Using the unnamed code with PBE, we search for the thickness of a film with (100) faces at which the net spin moment per atom of TaMn (Cmmm) equals 1.1 μB within 0.1 μB. The runs are restricted to 6.4, 8, 9.6 and 11.1 Å, and no other settings can be used.

Starting at 8 Å, we obtain 0.9 μB. The value is too low. A second run, at 6.4 Å, is needed to see which direction helps, and it gives 1.1 μB. That is within the tolerance, so the search finishes after two runs.